# Finding a crystal with the right band gap among crystals that contain selenium

Here we search 10 crystals that contain selenium for one with a band gap of 2.153 eV, with a tolerance of 0.040 eV. Each step is a PBE0 calculation in VASP for a single candidate. The structures used here were relaxed beforehand with PBE+D3(BJ), another method.

The table below gives the mean atomic mass of each candidate, which we know beforehand.

```
candidate	mean atomic mass (u)
CuSbP2Se6 (P-31c)	72
Ga4Te2SeS (P3m1)	81
Bi4Se3S3 (P2/m)	117
Hf3Se5S (P3m1)	107
ScSbTeSe2 (R3m)	90
AlAuTeSe (Pmm2)	108
ZrHf2Se2S4 (P3m1)	82
ZrSnSe4 (P3m1)	88
Ga4Tl4Se5S3 (P3m1)	99
Sb4Se3SI4 (Pm)	105
```

A useful pattern from earlier results: among crystals that contain selenium, a higher mean atomic mass mostly comes with a smaller band gap. We will use this as a guide.

We start with ZrSnSe4. The calculation gives 1.697 eV. The result is below the target. Following the rule of thumb, we move to a lower mean atomic mass and choose Ga4Te2SeS (81 u), which gives 1.775 eV. Since the value falls short, we look for a lower mean atomic mass. CuSbP2Se6 has 72 u, and its result is 2.146 eV. This crystal matches the target closely enough, and the search is complete.